The aim is to find the biaxial strain in the (0001) plane at which GaBAsN (P-6m2) has a mean nearest-neighbour distance of 1.9050 Å, to within 0.0020 Å. Calculations were performed with r2SCAN+D3(BJ) using VASP 6.6.1. The search is restricted to the computed settings, namely -1, -0.5, 0, +0.5 and +1 %.

The run at 0 %, the first of the series, gives 1.8911 Å.

As stretching a crystal usually moves its atoms apart, and the value obtained so far was too low, the search continued with +0.5 %. The result was 1.9006 Å.

Moving further in the same direction, the next run is made at +1 %. It gives 1.9100 Å.

Between the adjacent settings +0.5 % and +1 % the result passes 1.9050 Å, but neither setting gives a value within the tolerance. The best available is +0.5 %, which gives 1.9006 Å. Interpolating linearly between the two suggests that the target would be reached near +0.73 %.